Among 13 crystals that contain germanium, the aim was to find one with a longitudinal speed of sound of 6.546 km/s, within 0.200 km/s. Each candidate was calculated separately with PBEsol in VASP 6.6.1.

From earlier calculations, the mean nearest-neighbour distance of every candidate was already known. These values are listed below.

| candidate | structure | mean nearest-neighbour distance (Å) |
|---|---|---|
| CsGeI3 | R3m | 3.091 |
| SiGe | Pmma | 2.383 |
| Zn3SiGe2N6 | C2/m | 2.009 |
| CaCoNiGe2 | I-4m2 | 2.479 |
| Si7Ge | P3m1 | 2.358 |
| Ge2SnS3 | P3m1 | 2.644 |
| Zr2Si3GeN8 | R3m | 1.916 |
| Zn3Si2GeN6 | C2/m | 1.990 |
| SiGe | P-6m2 | 2.386 |
| GeSnO4 | Cmmm | 1.929 |
| Ti4Ni3PtGe4 | P-43m | 2.445 |
| GeSn3Se4 | R3m | 2.791 |
| RuGe | CsCl type | 2.597 |

Earlier results for crystals that contain germanium showed that those with a larger mean nearest-neighbour distance mostly had a lower longitudinal speed of sound, and this was used to guide the choice of candidates.

1. For the first candidate, Si7Ge, the longitudinal speed of sound was 7.863 km/s.
2. The value was too high. The next candidate therefore had a larger mean nearest-neighbour distance: Ge2SnS3, with 2.644 Å, which gave 4.247 km/s.
3. A straight line through the last two results put the target at a mean nearest-neighbour distance of about 2.462 Å. Of the remaining candidates, CaCoNiGe2 came closest, with 2.479 Å, and it gave 5.176 km/s.
4. The last two results, joined by a straight line, pointed to a mean nearest-neighbour distance of about 2.236 Å. The next candidate was therefore SiGe (Pmma), with 2.383 Å, and it gave 6.316 km/s.

In total, four runs were made. Judging from the results and the rule used for the search, the mean nearest-neighbour distance of the wanted crystal was expected to lie between 2.358 Å and 2.383 Å. None of the remaining candidates had a mean nearest-neighbour distance in this range, so the search ended there. The closest value had been 6.316 km/s, obtained for SiGe (Pmma).